The aim is to find the biaxial strain in its plane at which WMoTe4 (single layer) has a film height of 4.074 Å, to within 0.006 Å. Runs are made with PBEsol in GPAW 26.7.0. Possible runs are restricted to the settings 0, +1.2, +2.4 and +4.8 %.

A first calculation at 0 % gives 4.132 Å. First run: extreme setting, value too high. Only the settings on one side remain, so +1.2 % comes next. Result: 4.103 Å. From the last two results, a straight line meets the target at roughly +2.4 %. The run at +2.4 %, the closest available, gives 4.074 Å. Since this lies within the tolerance, the setting is accepted and the search ends.